# A search over the biaxial strain in the (001) plane for a target density of La2Bi (I4/mmm)

The task is to find the biaxial strain in the (001) plane that brings the density of La2Bi (I4/mmm) to 7.61 g/cm³, within 0.01 g/cm³. Each run is a calculation with MACE-MPA-0 in MACE. Calculations are available only at the following settings: 0, +0.75, +1.5 and +2.25 %.

The first setting is +1.5 %. It gives 7.68 g/cm³. The current value is too high. We recall that stretching a crystal usually lowers its density. This points to +2.25 % as the next setting, and the calculation gives 7.61 g/cm³. The target of 7.61 g/cm³ is thus met. The search required two runs.